The aim is to find a crystal among 10 crystals of space group P-4m2 whose transverse speed of sound is 2.228 km/s, accurate to 0.100 km/s. Candidates are run one at a time with PBEsol in CP2K.

The mean nearest-neighbour distance of each candidate is already known from earlier calculations and is listed below.

| candidate | mean nearest-neighbour distance (Å) |
|---|---|
| SiSn3 | 2.7202 |
| SiGe3 | 2.4447 |
| Zn2SeO | 2.1785 |
| Si7Ge | 2.3703 |
| Ge2SnPb | 2.7233 |
| SiPb3 | 2.8349 |
| In2AsP | 2.5927 |
| Cd2SeO | 2.3837 |
| SiC3 | 1.6921 |
| YGaN2 | 2.0741 |

The choice is guided by earlier results for crystals of space group P-4m2, in which candidates with a larger mean nearest-neighbour distance mostly have a lower transverse speed of sound.

The first candidate is YGaN2, and its transverse speed of sound comes out as 2.473 km/s.

This is above the target, so we move to a crystal with a larger mean nearest-neighbour distance, namely Zn2SeO (2.1785 Å), which gives 2.306 km/s.

The result meets the target of 2.228 km/s, so this is the crystal we wanted.